A target transverse speed of sound sought within crystals that contain niobium

From a set of 15 crystals that contain niobium, a crystal with a transverse speed of sound of 3.89 km/s (tolerance 0.09 km/s) is sought. The calculations are carried out with PBEsol in the unnamed plane-wave code, for one candidate at a time.

The volume per atom of each candidate is known from earlier calculations and is listed below.

```
candidate,volume per atom (Å³)
Nb3Ir (Pm-3n),16.7
Ti3NbC4 (Pm-3m),10.2
NbAlCuAg (P4mm),15.0
NbRuMoC (P-6m2),13.1
Ti3Nb3SiGe2 (P-62m),15.9
NbAlPtRu (P4mm),14.7
NbPt2Mo5 (P-4m2),15.5
TiNbN2 (P4/nmm),9.9
LiNbO3 (R3c),10.5
NbSi2 (I4/mmm),14.5
Nb4CN3 (Fmm2),10.8
Nb2Mo3 (I4/mmm),16.1
TaNbCN (Pmm2),10.9
Nb3W (Fm-3m),16.9
Hf2NbCN2 (P-3m1),11.4
```

The search is guided by earlier results for crystals that contain niobium: in these, a larger volume per atom is mostly accompanied by a lower transverse speed of sound.

For the first candidate, Ti3Nb3SiGe2, the calculation yields 3.59 km/s.

This lies below the target. With its smaller volume per atom of 15.0 Å³, NbAlCuAg is calculated next and gives 2.86 km/s.

Contrary to expectation, NbAlCuAg gives a value further from the target. The volume per atom is evidently not the only factor, and the search proceeds. With the value too low, NbRuMoC is chosen next for its smaller volume per atom of 13.1 Å³. The calculation returns 3.54 km/s.

From the last two results, a linear estimate suggests a volume per atom of about 12.1 Å³. The nearest candidate still available is Hf2NbCN2, with a volume per atom of 11.4 Å³. It returns 3.95 km/s.

The result is within the tolerance, and the search ends with this crystal.